The aim is to find, among 13 crystals that contain phosphorus, one with a band gap of 3.081 eV to within 0.100 eV. Each candidate was calculated in turn with HSE06 in VASP. Relaxation of the structures had been done with PBEsol ahead of these runs.

The candidates with their known mean atomic mass:

```
candidate            mean atomic mass (u)
Cd2PCl (P3m1)                        72.8
Ga2BP3 (P3m1)                        40.5
LuGaAsP (Pmm2)                       87.6
YP (zinc blende)                     59.9
Al2Ga2Sb3P (P3m1)                    73.7
Al3Ga3Sb2As2P2 (Pm)                  62.1
In3AsP2 (Cm)                         80.2
BaLiP (P-62m)                        58.4
Si2As3PO14 (P1)                      26.8
Li2BiPO6 (R3)                        35.0
AlTlAsP (Pmm2)                       84.3
TaVP2O10 (Cm)                        32.4
AlIn3As2P2 (Pm)                      72.9
```

Earlier results for crystals that contain phosphorus suggest that the band gap is mostly smaller where the mean atomic mass is higher, and the search uses this as a guide. We began with Al2Ga2Sb3P, which gives 0.622 eV. Since the value falls short, we chose TaVP2O10, with a lower mean atomic mass of 32.4 u, and obtained 3.082 eV. So this is the one, and the search is complete after two runs.